Which of 11 crystals of space group Pnma has an effective hole mass of 0.45 mₑ, within 0.10 mₑ? The effective hole mass is calculated for one candidate at a time with PBE in Quantum ESPRESSO. Earlier calculations provide the band gap for all candidates, shown in the table.

| candidate | band gap (eV) |
|---|---|
| LiMnPO4 | 2.208 |
| Sc2PbS4 | 1.644 |
| SrH2 | 3.136 |
| YScO3 | 4.492 |
| Sr2ZnS3 | 2.441 |
| BeAl2O4 | 6.126 |
| Sc2PbTe4 | 0.591 |
| SrF2 | 6.992 |
| CaH2 | 2.995 |
| BaCO3 | 4.368 |
| LaTeBr | 0.719 |

In earlier results for crystals of space group Pnma, band gap and effective hole mass have mostly risen together, a larger band gap going with a larger effective hole mass. This helps decide which candidate to try.

First, Sc2PbS4 is calculated. Its effective hole mass is 0.64 mₑ.

Too high, so LaTeBr is tried next, with a smaller band gap of 0.719 eV. Its result is 0.51 mₑ.

With this result the target is met, and the search among the crystals is complete.